# Matching a target maximum zone-centre phonon frequency without LO shift among crystals of space group P3m1

This brief searches 9 crystals of space group P3m1 for one whose maximum zone-centre phonon frequency without LO shift is 576.03 cm⁻¹, to within 20.00 cm⁻¹. Each candidate is calculated in turn with PW91, using SIESTA 5.4.2. The table lists the bulk modulus of each candidate, taken from earlier calculations.

```
candidate,bulk modulus (GPa)
Mg3TeSeS,42
HgCdTe2,39
AlIn2Sb2P,46
CdHgTeS,45
MgSnN2,109
AlGaBiSb,42
Si2SnC3,168
Hg2SeS,62
Cd3TeSeS,46
```

Earlier results indicate that, for crystals of space group P3m1, the maximum zone-centre phonon frequency without LO shift is mostly higher where the bulk modulus is higher. The choice of candidates follows this pattern.

First in line is Cd3TeSeS, with a calculated value of 258.72 cm⁻¹.

Too low. A higher bulk modulus should help, so MgSnN2 (109 GPa) comes next and yields 628.01 cm⁻¹.

To bring the value down, the search moves to a lower bulk modulus. With 62 GPa, Hg2SeS is chosen, and it gives 259.86 cm⁻¹.

The search ends here without a match. From the results so far and the rule that guided the search, the wanted crystal should have a bulk modulus between 62 GPa and 109 GPa, but none of the untried candidates falls in that range. The closest result came from MgSnN2, at 628.01 cm⁻¹.